Which of 13 films with (001) faces that contain silicon has a work function of 3.22 eV, within 0.03 eV? I calculate the work function with PBEsol in Quantum ESPRESSO, one candidate at a time.

For each candidate, the mean nearest-neighbour distance is known from earlier work, and I collect the values in the following table.

| candidate | crystal structure | film | mean nearest-neighbour distance (Å) |
|---|---|---|---|
| Ta2WSi6(001) | C222 | 19.6 Å | 2.5451 |
| HfTiSi4(001) | P2/c | 9.0 Å | 2.5106 |
| Ta3Si4Ge2(001) | C222 | 6.6 Å | 2.6012 |
| NiSi(001) | P2_13 | 6.7 Å | 2.2986 |
| Ti4CuSi3(001) | – | 10 Å, Cu at the surface | 2.4385 |
| TiNi2Si3(001) | – | 8 Å, Ti at the surface | 2.3220 |
| W2MoSi6(001) | Fmmm | 6.8 Å | 2.5362 |
| PdRuSi2(001) | P2_1 | 14.2 Å | 2.4221 |
| Si(001) | I4_1/amd | 12.4 Å | 2.4440 |
| TaAlSi(001) | – | 8 Å, Al at the surface | 2.6705 |
| Ru2SiGe(001) | P2_1 | 14.3 Å | 2.3957 |
| Ru2Si(001) | Pnma | 7.4 Å | 2.4186 |
| ZrPtSi(001) | Pnma | 18.8 Å | 2.5552 |

To pick candidates, I rely on what earlier results show for films with (001) faces that contain silicon: those with a larger mean nearest-neighbour distance mostly have a smaller work function. I start with PdRuSi2(001). The calculation gives 4.75 eV. Too high. The next candidate should have a larger mean nearest-neighbour distance, so I pick Ta3Si4Ge2(001) (2.6012 Å), which gives 4.29 eV. The result is above the target. I therefore choose TaAlSi(001), with a larger mean nearest-neighbour distance of 2.6705 Å, and get 3.24 eV. It matches the target of 3.22 eV within the tolerance, so this is the crystal I was looking for.